Here is how I searched 12 crystals of space group Pa-3 for a maximum zone-centre phonon frequency without LO shift of 143.0 cm⁻¹, within 10.0 cm⁻¹. The runs used PET-MAD-S 1.6 in UPET, one candidate at a time.

These are the volumes per atom from earlier calculations, one per candidate.

| candidate | volume per atom (Å³) |
|---|---|
| PtSb2 | 23.1 |
| PdSb2 | 23.3 |
| PdSe2 | 20.5 |
| AuSb2 | 25.7 |
| PdTe2 | 25.3 |
| PtP2 | 15.7 |
| ZnS2 | 17.5 |
| HgS2 | 22.5 |
| HgO2 | 13.7 |
| HfS2 | 20.6 |
| CdS2 | 21.3 |
| GeS2 | 18.0 |

I chose by volume per atom. In earlier results for crystals of space group Pa-3, crystals with a larger volume per atom mostly have a lower maximum zone-centre phonon frequency without LO shift.

1. The first run was for PtSb2. It gave a maximum zone-centre phonon frequency without LO shift of 196.7 cm⁻¹.
2. That is too high, so I picked a crystal with a larger volume per atom: PdSb2, at 23.3 Å³. It gave 181.4 cm⁻¹.
3. The result was above the target. So I went to a larger volume per atom and chose PdTe2 (25.3 Å³). That gave 136.6 cm⁻¹.

That matches 143.0 cm⁻¹ within the tolerance. This is the one. It took three runs.